**Search among lead-doped crystals for a given substitution energy**

The question is which of 13 lead-doped crystals reaches a substitution energy of 4.9 eV to within 0.2 eV. Candidates are calculated one after another with PBEsol in the unnamed plane-wave code.

The table below lists the change in volume per atom of each candidate, taken from earlier calculations.

| candidate | crystal structure | defect | change in volume (%) |
|---|---|---|---|
| BaZnPdSb2 | P4/nmm | Pb-doped, cell of 30 atoms | 0.4 |
| AlPt3 | I4/mcm | Pb-doped, cell of 32 atoms | 2.0 |
| MgO2 | Pa-3 | Pb-doped, cell of 48 atoms | 4.0 |
| Sc6In2O | Fm-3m | Pb-doped, cell of 36 atoms | 0.2 |
| Al3Rh2Ru | P4/mmm | Pb-doped, cell of 24 atoms | 3.3 |
| ZnGeAs2 | I-42d | Pb-doped, cell of 40 atoms | 1.7 |
| GaAgO2 | Pna2_1 | Pb-doped, cell of 32 atoms | 2.9 |
| SnS2 | I4_1/amd | Pb-doped, cell of 24 atoms | 1.4 |
| FeCo2Si | Heusler | Pb-doped, cell of 32 atoms | 3.3 |
| CaSb2 | Cmcm | Pb-doped, cell of 24 atoms | 0.8 |
| InNi | P6/mmm | Pb-doped, cell of 36 atoms | 0.4 |
| YScGaN3 | P3m1 | Pb-doped, cell of 24 atoms | 3.2 |
| GaInN2 | P-4m2 | Pb-doped, −0.5% biaxial strain in the (001) plane, cell of 32 atoms | 1.0 |

Among lead-doped crystals, earlier calculations indicate that a larger change in volume per atom usually goes with a higher substitution energy, and the search is guided accordingly. The calculation of Pb-doped Sc6In2O, as first candidate, yields 0.1 eV. Below target. Next: Pb-doped FeCo2Si, larger change in volume per atom (3.3 %). Result: 3.6 eV. This is too low, so a crystal with a larger change in volume per atom is taken next: Pb-doped MgO2, with 4.0 %. It gives 4.9 eV. This crystal is therefore the one sought, and no further candidates are examined.